The question is at which biaxial strain in the (0001) plane the density of TiReMo2S8 (P3m1) reaches 5.16 g/cm³, within 0.01 g/cm³. It is answered by calculations with PBE+D3(BJ) in VASP 6.6.1. At settings other than 0, +1, +2 and +3 %, no runs could be done.

The first run, at 0 %, gives 5.42 g/cm³. The current result is too high, and stretching a crystal usually lowers its density. This fixes the side on which the next setting is chosen. At +2 % the calculation gives 5.24 g/cm³. Drawing a straight line through the two most recent results gives an estimate of about +2.9 %. At the nearest available setting, +3 %, the value is 5.16 g/cm³. The result therefore agrees with the target of 5.16 g/cm³ within the tolerance, and no further run is needed.